Which of 14 crystals that contain arsenic has a maximum zone-centre phonon frequency without LO shift of 910 cm⁻¹, within 20 cm⁻¹? We calculate the maximum zone-centre phonon frequency without LO shift candidate by candidate with PET-MAD-S 1.6 in UPET. Each candidate comes with a known mean atomic mass, as listed here:

```json
[
  {"candidate": "Cu3AsS4", "structure": "P-43m", "mean atomic mass (u)": 49.2},
  {"candidate": "AlGaSbAs", "structure": "R3m", "mean atomic mass (u)": 73.3},
  {"candidate": "AlB3As2N2", "structure": "Cm", "mean atomic mass (u)": 29.7},
  {"candidate": "GaIn2Sb2As", "structure": "P3m1", "mean atomic mass (u)": 103.0},
  {"candidate": "Al5AsP4", "structure": "R3m", "mean atomic mass (u)": 33.4},
  {"candidate": "In5As2P3", "structure": "C2", "mean atomic mass (u)": 81.7},
  {"candidate": "Al3B5As8", "structure": "Cm", "mean atomic mass (u)": 45.9},
  {"candidate": "CoNiAs2", "structure": "P-3m1", "mean atomic mass (u)": 66.9},
  {"candidate": "BeAgAs", "structure": "P6_3/mmc", "mean atomic mass (u)": 63.9},
  {"candidate": "MgZnAsCl", "structure": "P3m1", "mean atomic mass (u)": 50.0},
  {"candidate": "LiBeAs", "structure": "P6_3/mmc", "mean atomic mass (u)": 30.3},
  {"candidate": "Cu3AsS4", "structure": "I-42m", "mean atomic mass (u)": 49.2},
  {"candidate": "GaAs3N4", "structure": "P3m1", "mean atomic mass (u)": 43.8},
  {"candidate": "Ga2In2As3F3", "structure": "R3", "mean atomic mass (u)": 65.1}
]
```

Among crystals that contain arsenic, a higher mean atomic mass has mostly gone together with a lower maximum zone-centre phonon frequency without LO shift in earlier results, and the search makes use of this. The first candidate is LiBeAs, and its maximum zone-centre phonon frequency without LO shift comes out as 617 cm⁻¹. This is too low, so we take a crystal with a lower mean atomic mass next: AlB3As2N2, whose mean atomic mass is 29.7 u. It gives 905 cm⁻¹. This crystal matches the target of 910 cm⁻¹, and the search stops after two runs.